# CuPt3 (Pmmm): the pressure required for a prescribed lattice parameter a

We sought the pressure at which the lattice parameter a of CuPt3 (Pmmm) reaches 2.749 Å, within 0.002 Å, using PBE calculations in VASP 6.6.1. Runs can be carried out only at 0, 2.5, 5, 7.5 and 10 GPa, with no intermediate settings.

The search starts at 10 GPa with a result of 2.732 Å.
It is known that pressure usually shortens the lattice parameters. As the value reached so far is too low, the search moves to the side this points to, where 7.5 GPa gives 2.740 Å.
The linear estimate based on the last two runs is about 4.7 GPa, and the closest setting that can be used, 5 GPa, gives 2.748 Å.
This agrees with the target of 2.749 Å within the tolerance, and the search therefore ends here.

All runs described above are summarised below, listed in the sequence in which they were performed.

| pressure (GPa) | a (Å) |
|---|---|
| 10 | 2.732 |
| 7.5 | 2.740 |
| 5 | 2.748 |